The question is which of 13 crystals that contain scandium has a volume per atom of 28.69 Å³, within 0.60 Å³. The volume per atom is calculated with PBE in the unnamed plane-wave code, one candidate at a time. The mean atomic mass of every candidate is already known and is listed below.

```
candidate          structure  mean atomic mass (u)
Sc5SbSe2              P6/mmm                    63
Sc2SiF2             P6_3/mmc                    31
ScAl2Sb2As            P6/mmm                    70
Sc3Si2                  R-3c                    38
ScSbS3                  P6mm                    53
ScSi2O3                P-62m                    25
Sc3Ta                 P6/mmm                    79
ScGa2As3              Cmc2_1                    68
ScF5                  P6/mmm                    23
ScAs4                 P6/mmm                    69
ScBS3       cubic perovskite                    30
Sc2B5F                 P-6m2                    20
ScGa4                 P4/mmm                    65
```

Earlier results for crystals that contain scandium show that those with a higher mean atomic mass mostly have a larger volume per atom, and this guides the choice of candidates.

The first candidate is ScAs4, with a calculated volume per atom of 27.60 Å³.

As the result is too low, the search moves to a higher mean atomic mass and takes ScAl2Sb2As (70 u), which comes out at 23.31 Å³.

The result for ScAl2Sb2As moved away from the target, against the rule of thumb, so the mean atomic mass is clearly not all that counts. The search continues nonetheless. To bring the result up, a crystal with a higher mean atomic mass is needed, and Sc3Ta, with a mean atomic mass of 79 u, gives 28.57 Å³.

The value is close enough to the target of 28.69 Å³, so the search ends with this crystal.